To pin down the biaxial strain in the (0001) plane at which MgBi (WC type) had a density of 7.24 g/cm³, within 0.01 g/cm³, a series of PET-OMAD-S runs was made in UPET 0.3.1. Only a fixed set of settings was available for the simulations: -2, -1, 0, +1 and +2 %.

The initial run was made at -2 % and gave 7.32 g/cm³. With the current value too high, the search drew on a basic fact: stretching a crystal usually lowers its density. Following it, the next run was made at 0 % and gave 7.24 g/cm³. This result fell within the tolerance, so no further runs were needed. In all, the search took two runs.